### Al2SbP (P3m1): finding the strain along [11-20] under uniaxial stress that gives a chosen volume per atom

The aim here is to find the strain along [11-20] under uniaxial stress that gives Al2SbP (P3m1) a volume per atom of 24.33 Å³, within 0.02 Å³. I ran the calculations with PBEsol in VASP 6.6.1. The settings are limited to -3, -2, -1 and 0 %, so any run has to use one of them.

At 0 %, the first run gave 24.59 Å³. The current value is too high. Stretching a crystal usually gives it more volume, so I chose −1 % as the next setting. It gave 24.46 Å³. A linear estimate from the last two runs points to about −2.0 %. I used −2 %, the closest available setting, and it gave 24.33 Å³. So −2 % is the setting I was looking for: it gives 24.33 Å³. The search ended after three runs.